# Finding the biaxial strain in the (0001) plane that gives Mn3Fe3Sn2 (P-6m2) a chosen density of states near the Fermi level

Suppose we need the density of states near the Fermi level of Mn3Fe3Sn2 (P-6m2) to be 0.713 states/eV per atom, within 0.005 states/eV per atom. We find the biaxial strain in the (0001) plane that achieves this by calculating with r2SCAN in the unnamed code at one setting after another. The structures themselves come from an earlier relaxation with PBE, not from the method used for the properties. The calculations can only be run at the following settings: -3, -1.5, 0 and +1.5 %.

We begin at 0 % and obtain 0.816 states/eV per atom. That is higher than we want. One run alone does not show which way the setting should change, so a second run follows at -3 %, giving 0.716 states/eV per atom. That is close enough to the target of 0.713 states/eV per atom, and no further runs were needed. In total the search took two runs.